We search 9 crystals of space group P3m1 for one with a shear modulus of 122.74 GPa to within 5.00 GPa, running PBEsol calculations in the unnamed code one candidate at a time. From earlier calculations we already know the mean nearest-neighbour distance of each candidate:

| candidate | mean nearest-neighbour distance (Å) |
|---|---|
| GaInN2 | 1.99 |
| V3WSi2C2 | 2.16 |
| Zn6Se5S | 2.41 |
| InAgSeS | 2.72 |
| ZrWSi | 2.54 |
| HfNbV2N4 | 2.11 |
| Ta3VC2 | 2.13 |
| Al3NiPt | 2.47 |
| Zn3CdTe2Se2 | 2.54 |

We let earlier results for crystals of space group P3m1 guide the choice. In those, the ones with a larger mean nearest-neighbour distance mostly have a lower shear modulus.

1. The search begins with InAgSeS, which gives 17.63 GPa.
2. With the result below the target, the next choice is V3WSi2C2, which has a smaller mean nearest-neighbour distance of 2.16 Å. Its result is 121.97 GPa.

That matches the target of 122.74 GPa, so this is the crystal we were looking for, found after two runs.